### Finding the strain along [1-100] under uniaxial stress that gives Ti (P6/mmm) a chosen uniaxial stress

The question is at which strain along [1-100] under uniaxial stress the uniaxial stress of Ti (P6/mmm) reaches 1.643 GPa, within 0.200 GPa. Calculations with PBEsol in the unnamed code are used to answer it. No settings other than -1, -0.5, +0.5 and +1 % can be run.

Starting at -0.5 %, the calculation returns -0.825 GPa. Because more stretching needs more tensile stress, the search can respond to a value that is too low in a definite way. It continues with +0.5 %. That run gives 0.822 GPa. The last two runs define a straight line that meets the target at roughly +1.00 %. The setting +1 % lies closest to this. It gives 1.634 GPa. With this value the target is reached within the tolerance. The search is complete.